### Searching crystals that contain indium for a target effective electron mass

In this example we had 14 crystals that contain indium and wanted to find one with an effective electron mass of 0.269 mₑ, within 0.010 mₑ. We calculated the effective electron mass with PBE+D3(BJ) in CP2K, one candidate at a time.

Before starting, we collected the band gap of every candidate from earlier calculations, as shown in the following table.

| candidate | band gap (eV) |
|---|---|
| Al4GaInN6 (Cm) | 2.4 |
| In2O3 (Ia-3) | 0.9 |
| BaInBO3F2 (P-62c) | 3.5 |
| GaIn5Se6 (Cm) | 0.3 |
| K2AlInTe4 (I-42m) | 1.2 |
| AlGa2InO6 (R3) | 2.4 |
| Ga3InS4 (P3m1) | 1.2 |
| GaInP2 (R3m) | 0.6 |
| Al3In5As4P4 (Cm) | 0.6 |
| GaInCdO4 (R3m) | 0.6 |
| AlInCdO4 (R3m) | 1.0 |
| GaInSe2 (R3m) | 0.3 |
| LaInTe3 (P3m1) | 0.6 |
| GaIn3S4 (Pm) | 0.7 |

Among crystals that contain indium, a larger band gap had mostly gone together with a larger effective electron mass in earlier results. This pattern helped us decide which candidate to try.

The search started with GaIn5Se6. The calculation gave 0.069 mₑ.

The result was below the target. We therefore picked Al4GaInN6, with a larger band gap of 2.4 eV, and got 0.263 mₑ.

Its result fell within the tolerance of the target, and we ended the search after two runs.